### Finding the biaxial strain in the (0001) plane for a target band gap in BaTiO3 (R3m)

We look for the biaxial strain in the (0001) plane that brings the band gap of BaTiO3 (R3m) to 2.61 eV (tolerance 0.01 eV), calculating with PBE in VASP. Only the settings 0, +1, +2 and +3 % are available for runs.

We start at +2 % and obtain 2.65 eV.

The result lies above the target. To find the direction, a second run at 0 % follows, giving 2.57 eV.

The last two runs, joined by a straight line, point to about +1.0 %. The closest setting we can use is +1 %, giving 2.61 eV.

This matches the target of 2.61 eV within tolerance. The search stops after three runs.